### Finding the biaxial strain in the (001) plane that gives NaBiS2 (I4_1/amd) a chosen volume per atom

The question is at which biaxial strain in the (001) plane the volume per atom of NaBiS2 (I4_1/amd) reaches 24.1 Å³, within 0.1 Å³. Calculations with PBEsol in the unnamed plane-wave code answer it. Runs are available only at 0, +1, +2 and +3 %.

Starting at +1 %, the value is 23.3 Å³.

The next run uses +2 % and gives 23.7 Å³. This choice follows from the last result, which was too low, and from the fact that stretching a crystal usually gives it more volume.

A straight line through the last two runs reaches the target at about +3.0 %. The nearest setting available is +3 %. It gives 24.1 Å³.

This is within the tolerance. The search ends here.